Here we search 10 crystals of space group P-4m2 that contain sulfur for one with a maximum zone-centre phonon frequency without LO shift of 652.06 cm⁻¹, accepting a deviation of 10.00 cm⁻¹. The calculations, made one candidate at a time, use MACE-MPA-0 in MACE.

Before we begin, it is helpful to see the bulk modulus of each candidate. The values in the table come from earlier calculations.

```
candidate  bulk modulus (GPa)
Al3CuP2S2               83.49
Zn2SeS                  62.89
ZnBeS2                  80.42
TiNbS4                 105.21
Ga3CuP2S2               73.38
Mg2SeS                  52.48
Al2CS                  115.49
CdHgTeS                 37.90
CuHgTeS                 46.72
ZnHgTeS                 43.80
```

Earlier results for crystals of space group P-4m2 that contain sulfur show that those with a higher bulk modulus mostly have a higher maximum zone-centre phonon frequency without LO shift. We use this trend to guide our choice.

A first calculation is made for ZnBeS2. The result is 512.06 cm⁻¹.

Since the value is too low, the next candidate should have a higher bulk modulus. We take TiNbS4 (105.21 GPa) and find 252.20 cm⁻¹.

Contrary to the rule of thumb, TiNbS4 moves the result away from the target. We should keep in mind that other factors besides the bulk modulus play a part. Since the value is too low, the next candidate should have a higher bulk modulus. We take Al2CS (115.49 GPa) and find 647.62 cm⁻¹.

Since the value lies within the tolerance, this is the crystal we set out to find. In total the search required three runs.